Searching crystals that contain tin for a target band gap

Target: band gap of 1.234 eV ± 0.100 eV among 15 crystals that contain tin. Candidates are calculated one by one with revTPSS in VASP. Before the calculations, each structure was relaxed using PBE. Each candidate's mean atomic mass is known in advance, as follows:

| candidate | structure | mean atomic mass (u) |
|---|---|---|
| Sn3PO4F3 | R3 | 46.19 |
| Si3SnO8 | P2/m | 27.58 |
| Si2GeSnO8 | C2 | 31.29 |
| GeSnO4 | I-4m2 | 42.56 |
| NiAgSn2 | P-3m1 | 101.00 |
| Ge3SnO8 | P2/m | 38.72 |
| Mg2SiSnN4 | C2 | 31.43 |
| Si2GeSnO8 | Cmm2 | 31.29 |
| SnSiO4 | P2_1 | 35.13 |
| AlGaCd3SnO8 | Cm | 48.62 |
| Ni3Cu3Sn2 | R3m | 75.52 |
| Ni3Cu3Sn2 | Pm | 75.52 |
| SnBi | Cmce | 163.84 |
| SiGe2Sn | R3m | 73.01 |
| Ta3Mn3Sn2 | P-6m2 | 118.14 |

The choice of candidates follows a trend seen earlier for crystals that contain tin. Those with a higher mean atomic mass mostly have a smaller band gap. Starting with Si3SnO8: 2.905 eV. Too high, so a crystal with a higher mean atomic mass is next: SiGe2Sn (mean atomic mass 73.01 u). It gives 0.000 eV. A linear estimate puts the target at a mean atomic mass of about 53.71 u. AlGaCd3SnO8 comes nearest with 48.62 u and yields 0.623 eV. Too low, so a crystal with a lower mean atomic mass is next: Mg2SiSnN4 (mean atomic mass 31.43 u). It gives 2.047 eV. Linear estimate: target near mean atomic mass 41.24 u. GeSnO4, at 42.56 u, is closest among those left and gives 1.165 eV. This crystal meets the target within the tolerance. The search stops here.